**Tuning the maximum zone-centre phonon frequency without LO shift of SiGe (Pmma) by biaxial strain in the (100) plane**

Here the biaxial strain in the (100) plane is varied until the calculated maximum zone-centre phonon frequency without LO shift of SiGe (Pmma) lies within 0.90 cm⁻¹ of 474.86 cm⁻¹. All runs use PET-MAD-S 1.6 in UPET. No runs can be made between the listed settings, which are -1.2, 0, +1.2 and +2.4 %.

Starting at 0 %, the workflow obtains 481.09 cm⁻¹. Because the result is too high and one run cannot tell which way to go, -1.2 % is tried as a second setting, giving 487.82 cm⁻¹. Following a straight line through the previous two runs, the target should lie near +1.1 %. The nearest setting that can be used is +1.2 %, and it yields 474.90 cm⁻¹. With this, the target of 474.86 cm⁻¹ is met within the tolerance, and no further runs are needed.